## Search of films with (10-10) faces that contain scandium for a wanted density of states near the Fermi level

The question was which of 9 films with (10-10) faces that contain scandium has a density of states near the Fermi level of 1.891 states/eV per atom, within 0.040 states/eV per atom. The density of states near the Fermi level was calculated with PBEsol in GPAW, for one candidate at a time. For each candidate the mean nearest-neighbour distance was known beforehand from earlier calculations, as shown in the following table.

```
candidate       crystal structure    film  mean nearest-neighbour distance (Å)
ScAgGe(10-10)               P-62m  13.8 Å                                 2.66
ScAuGe(10-10)              P6_3mc   3.7 Å                                 2.63
NaLi6Sc(10-10)               R-3m   5.8 Å                                 2.93
ScHf2C3(10-10)              P-3m1  11.3 Å                                 2.20
ScNbC2(10-10)                R-3m   5.5 Å                                 2.05
Sc2In(10-10)             P6_3/mmc   4.3 Å                                 2.91
Sc2Al(10-10)             P6_3/mmc   8.4 Å                                 2.83
Sc(10-10)                     hcp  11.4 Å                                 3.11
ScTe(10-10)             NiAs type  14.0 Å                                 2.86
```

For films with (10-10) faces that contain scandium, a larger mean nearest-neighbour distance has been found in earlier results to go mostly with a higher density of states near the Fermi level. The choice was guided by this. The search was started with Sc2Al(10-10), which gave 1.001 states/eV per atom. Too low a result was obtained, and the next candidate, Sc(10-10), was picked for its larger mean nearest-neighbour distance of 3.11 Å. Its result is 1.895 states/eV per atom. The target of 1.891 states/eV per atom is met within the tolerance, so this crystal is the one that was sought.